Screening sheets that contain indium for minimum direct gap

We seek, among 15 sheets that contain indium, a crystal whose minimum direct gap is 1.37 eV to within 0.06 eV. Each candidate is calculated in turn using PBE+D3(BJ) in VASP. The mean nearest-neighbour distance of each candidate is known from earlier calculations and is listed below.

| candidate | form | mean nearest-neighbour distance (Å) |
|---|---|---|
| Ga2In2TeS3 | 2 layers | 2.46 |
| In6Te3Se2S | single layer | 2.72 |
| GaInS2 | parallel, S over a deeper S | 2.45 |
| GaInTeSe | turned 180°, Te over In | 2.65 |
| InBiTe2Se | turned 180°, Te over Se | 2.96 |
| AlInS3 | single layer | 2.40 |
| InBiS3 | single layer | 2.67 |
| InBiTe3 | single layer | 3.00 |
| InBi2SbTe3Se3 | single layer | 2.85 |
| LuInAsCl | single layer | 2.79 |
| In8Te2Se5S | 2 layers | 2.66 |
| GaIn3Te2Se2 | single layer | 2.65 |
| InSb3Te4Se2 | single layer | 2.91 |
| InSe | turned 180°, Se over In | 2.66 |
| In6Te2Se3S | 2 layers | 2.67 |

For sheets that contain indium, earlier results indicate that the minimum direct gap is mostly smaller where the mean nearest-neighbour distance is larger. The choice of candidates follows this trend.

The first candidate is AlInS3. Its minimum direct gap comes out as 2.07 eV.

The result exceeds the target. We therefore choose In8Te2Se5S, whose mean nearest-neighbour distance is larger (2.66 Å), and obtain 1.05 eV.

The result is below target, so a smaller mean nearest-neighbour distance is called for. Ga2In2TeS3 has 2.46 Å and comes out at 1.02 eV.

This departs from the rule of thumb, since the result for Ga2In2TeS3 moved away from the target. The mean nearest-neighbour distance is not all that counts. The search continues. To bring the value up, GaInS2 follows, whose mean nearest-neighbour distance of 2.45 Å is smaller. Result: 1.39 eV.

This is the required crystal. The search took four runs.